Target: a band gap of 0.90 eV, within 0.10 eV, among 12 films with (110) faces that contain oxygen. Candidates are computed one by one using PBEsol in VASP.

The mean nearest-neighbour distance of each candidate is known from earlier calculations and listed below.

| candidate | crystal structure | film | mean nearest-neighbour distance (Å) |
|---|---|---|---|
| Ti2N2O(110) | Cmc2_1 | 20.5 Å | 1.8328 |
| Cu4SO(110) | P-43m | 6.4 Å | 1.9249 |
| SiO2(110) | C222_1 | 13.0 Å | 1.5897 |
| CaSO4(110) | F-43m | 9.0 Å | 1.5841 |
| Zn2SiO4(110) | I-42d | 7.5 Å | 1.7000 |
| NiO(110) | rock salt | 4.4 Å | 1.9527 |
| TaNO(110) | C2/m | 3.7 Å | 1.9071 |
| Li2GeO3(110) | Cmc2_1 | 4.8 Å | 1.7716 |
| Mg2Cd3O5(110) | – | 9 Å, Mg at the surface | 2.0437 |
| Ba6Y3Nb3Te4O14(110) | – | 9 Å, Te at the surface | 2.2862 |
| HfSnO4(110) | I4_1md | 4.8 Å | 1.9714 |
| NiO2(110) | I4/m | 20.0 Å | 1.8480 |

Earlier results for films with (110) faces that contain oxygen show that those with a larger mean nearest-neighbour distance mostly have a smaller band gap, which guides the choice.

We start with HfSnO4(110), which gives 2.34 eV. Above the target, hence Ba6Y3Nb3Te4O14(110) next, whose mean nearest-neighbour distance of 2.2862 Å is larger. Result: 0.00 eV. Too low. Next is Mg2Cd3O5(110), with the smaller mean nearest-neighbour distance of 2.0437 Å, giving 0.93 eV. The target, 0.90 eV, is met within tolerance, so the search ends with this crystal after three runs.